Using r2SCAN in VASP 6.6.1, we searched for the share of Ni replaced by Pd at which the mean nearest-neighbour distance of Co2Ni3Si10 (Immm) came to 2.3008 Å, within 0.0030 Å. Because runs were possible at 0, 33.3, 66.7 and 100 % only, the search was restricted to this set of settings.

The search began at 100 %, with a result of 2.3464 Å.

Since the first run had been at the end of the available settings and its value was too high, the remaining candidates all lay on one side. Running 33.3 % next gave 2.3028 Å. This was within the tolerance of the target, so the search ended.